### How the band gap of SnSiO4 (P2) depends on share of Si replaced by Ge: status of the search

The aim of this search is the share of Si replaced by Ge that brings the band gap of SnSiO4 (P2) to 3.93 eV within 0.03 eV. All runs use HSE06@PBE in GPAW 26.7.0. For the structures I used geometries previously relaxed with PBE. For this question I am limited to the settings 0, 33.3, 66.7 and 100 %, and I cannot place runs between them.

My first calculation was at 0 %. The result is 4.42 eV.
Since the first value, taken at one end of the available settings, was too high, the remaining candidates all lie on a single side. Next comes 33.3 %, and it gives 4.22 eV.
Fitting a line to the last two runs puts the target at about 82 %, so I went to 66.7 % as the nearest setting. It gives 4.11 eV.
The direction was right, but the step was too short. The next run, further on at 100 %, gives 3.91 eV.
This meets the target within the tolerance, so I concluded the search after four runs.
The runs, interpolated, give about 96.7 % as the setting for exactly 3.93 eV.

Below is the full list of my runs up to this point, given in the order I ran them.

| share replaced (%) | band gap (eV) |
|---|---|
| 0 | 4.42 |
| 33.3 | 4.22 |
| 66.7 | 4.11 |
| 100 | 3.91 |